I look for the pressure at which the minimum direct gap of GeC (wurtzite) comes to 3.911 eV, within 0.009 eV, using G0W0@PBEsol in VASP 6.6.1. Before these calculations, the structures were relaxed with PBEsol. I could only run the calculations at 0, 1.5, 3 and 4.5 GPa.

Starting at 4.5 GPa, I get 4.035 eV. At the extreme setting used first, the computed value is too high. The remaining settings lie on a single side, and 3 GPa is taken next. It gives 3.975 eV. A linear estimate gives about 1.4 GPa. The nearest setting to that is 1.5 GPa, where the result is 3.912 eV. That is close enough to the target of 3.911 eV, and the search ends here.

Here is the complete set of runs, in the sequence in which I performed them.

```
pressure (GPa),minimum direct gap (eV)
4.5,4.035
3,3.975
1.5,3.912
```